The task is to find, among 11 crystals of space group R3c, a crystal whose band gap is 3.53 eV within 0.10 eV. I run WC in FLEUR MaX-R8.1 for one candidate after another. All calculations start from structures relaxed with another method, PBE. The mean atomic mass is known for all candidates. The table below shows it.

```
candidate  mean atomic mass (u)
ScAlO3                     24.0
BiFeO3                     62.6
YScO3                      36.4
ScBiO3                     60.4
ScInO3                     41.6
AlInO3                     38.0
RuBiO3                     71.6
AlGaO3                     28.9
AlBiO3                     56.8
LiNbO3                     29.6
LuAlO3                     50.0
```

I choose the candidates using a trend from earlier results: among crystals of space group R3c, the band gap is mostly smaller where the mean atomic mass is higher.

My first calculation is for AlInO3, which gives 2.20 eV. I need a higher value, so I go to a crystal with a lower mean atomic mass. For ScAlO3, with 24.0 u, I get 4.65 eV. The last two results, joined by a straight line, point to a mean atomic mass of about 30.4 u. I pick LiNbO3, the nearest remaining candidate with 29.6 u, which gives 3.49 eV. With this result I have found the crystal I was looking for.